Screening films with (110) faces for a target electron affinity

The task in this entry is to find, among 13 films with (110) faces, one whose electron affinity is 3.01 eV within 0.10 eV. Each candidate is calculated separately with PBEsol in SIESTA 5.4.2. Before these calculations I relaxed the crystal structures with a different method, r2SCAN.

Earlier calculations give the following values of band gap for the candidates.

\begin{tabular}{lrrr}
\hline
candidate & crystal structure & film & band gap (eV) \\
\hline
MgZn4O5(110) & I4/mmm & 6.4 Å & 1.3 \\
AlN(110) & zinc blende & 12.4 Å & 2.8 \\
Si(110) & Ia-3 & 4.7 Å, H-capped & 2.1 \\
AlAs(110) & zinc blende & 10.0 Å & 0.8 \\
SnC(110) & zinc blende & 5.3 Å, H-capped & 2.3 \\
AlGa2As3(110) & Cmc2\_1 & 11.8 Å & 1.4 \\
ZrSiO4(110) & I4\_1/amd & 4.7 Å & 3.8 \\
InAgSe2(110) & I-42d & 10.9 Å & 1.1 \\
Cd3TeSe2(110) & Cmc2\_1 & 13.0 Å & 1.3 \\
WSnO4(110) & I4\_1md & 9.5 Å & 1.9 \\
K2NaAlF6(110) & Fm-3m & 8.6 Å & 5.7 \\
BaO2(110) & I4/mmm & 13.3 Å & 2.2 \\
LaSO(110) & Cmce & 8.0 Å & 2.0 \\
\hline
\end{tabular}

In earlier results for films with (110) faces, crystals with a larger band gap mostly had a smaller electron affinity. I rely on this when picking the next candidate.

For BaO2(110), the first candidate, the result is 0.57 eV. To bring the value up I take AlAs(110), whose band gap of 0.8 eV is smaller. It yields 4.48 eV. That is too high, so I turn to a crystal with a larger band gap: Si(110), whose band gap is 2.1 eV. It gives 3.00 eV. This crystal meets the target of 3.01 eV, so the search ends here.